A target longitudinal speed of sound among crystals that contain cadmium

Among 12 crystals that contain cadmium, we seek one with a longitudinal speed of sound of 3.3 km/s, allowing a deviation of 0.1 km/s. Each candidate is calculated separately with Stillinger-Weber, using LAMMPS 22 Jul 2025. Each candidate's mean atomic mass was already known, and these values are collected below.

```
candidate,structure,mean atomic mass (u)
ZnCdHgSe3,P3m1,103
Zn4CdTe4Se,Imm2,96
ZnCdTe2,I-42d,108
Zn4Cd4Te5S3,P3m1,90
Cd4Te2SeS,Pm,102
Zn3CdTe2SeS,Amm2,84
CdHg2Se3,Cmc2_1,125
Cd4Hg4SeS7,Pm,97
CdHg3S4,P-43m,105
Cd4TeSeS2,P1,90
Cd4TeSe3,Pmm2,102
Zn3Cd2Te4Se,R3m,101
```

Among crystals that contain cadmium, earlier results indicate that a higher mean atomic mass mostly goes with a lower longitudinal speed of sound, so the search was steered by the mean atomic mass of each candidate.

The first candidate is Zn3Cd2Te4Se, which gives 3.7 km/s. That result is too high, so the next candidate is a crystal with a higher mean atomic mass: ZnCdTe2, whose mean atomic mass is 108 u. It gives 3.6 km/s. The result is too high. A crystal with a higher mean atomic mass is chosen next, namely CdHg2Se3, with 125 u, and the calculation gives 3.3 km/s. With this the search ended, since this crystal meets the target of 3.3 km/s, after three runs in total.